The target for HfTiMo2 (P2/m) is a density of 10.247 g/cm³, within 0.020 g/cm³. The setting to find is the pressure, and r2SCAN calculations in VASP are used for it. Calculations can be done at 0, 1.5, 3, 4.5 and 6 GPa and at no other setting.

At 0 GPa, the result is 10.213 g/cm³. We are too low at the moment. Since pressure raises the density, 3 GPa is the sensible next step. It comes out at 10.383 g/cm³.

The results at 0 GPa and 3 GPa lie on either side of the target. A run at 1.5 GPa, between the two, gives 10.299 g/cm³. No setting meets the target. 0 GPa and 1.5 GPa are neighbours, and 10.247 g/cm³ lies between their results, but neither is within the tolerance. The closest is 0 GPa, at 10.213 g/cm³. A straight line between the two reaches 10.247 g/cm³ at about 0.6 GPa.

All runs described above, in the order they were made:

| pressure (GPa) | density (g/cm³) |
|---|---|
| 0 | 10.213 |
| 3 | 10.383 |
| 1.5 | 10.299 |